The aim is to find the strain along a shortest lattice vector under uniaxial stress at which SnSb2Te2Se2 (single layer) has a mean nearest-neighbour distance of 2.941 Å, within 0.001 Å. Method: PBE in GPAW. Calculations can be done at 0, +0.8, +1.6 and +3.2 % and at no other setting.

First run: +0.8 %, result 2.943 Å.

The value is above the target. With one run the direction is unknown, so a second run follows at 0 %. It gives 2.945 Å.

A linear estimate from the last two runs puts the target near +1.60 %. The closest setting, +1.6 %, gives 2.941 Å.

That result is close enough to 2.941 Å. The search stops after three runs.